Calculations with r2SCAN in VASP were used to find at which biaxial strain in the (001) plane the minimum direct gap of TiO2 (rutile) came to 2.223 eV, within 0.003 eV. Calculations could be carried out only at 0, +1.2, +2.4 and +3.6 %.

The search began at +1.2 %, where the calculation gave 2.228 eV. The value lay above the target. Since a single run gave no direction, a second was made at +2.4 %, giving 2.261 eV. The previous step had gone the wrong way. With the direction reversed, the next run at 0 % gave 2.215 eV. The search ended without a matching setting. Between 0 % and +1.2 %, which were adjacent, the results bracketed 2.223 eV without either lying within the tolerance. The nearest value, 2.228 eV, belonged to +1.2 %. A straight line through both results crossed 2.223 eV near +0.7 %.